### Tuning the maximum atomic spin moment of MnPtTe2 (Pmma) by varying the strain along [100] under uniaxial stress

The question was at which strain along [100] under uniaxial stress MnPtTe2 (Pmma) would have a maximum atomic spin moment of 3.224 μB, to within 0.007 μB. Calculations with vdW-DF-cx in SIESTA were used to answer it. All crystals had first been relaxed with PBEsol, and these structures were then used for the calculations. We were able to run the calculations at -1, 0, +1 and +2 % and at no other settings.

I started at 0 %, which gave 3.170 μB. The value was below the target. Since one run could not show the direction, a second run was made at +2 %, which gave 3.259 μB. From a straight line through the two most recent runs, the target lay at about +1.2 %. The next run was made at +1 %, the nearest available setting, and gave 3.219 μB. The result was within the tolerance, and the search ended here after three runs.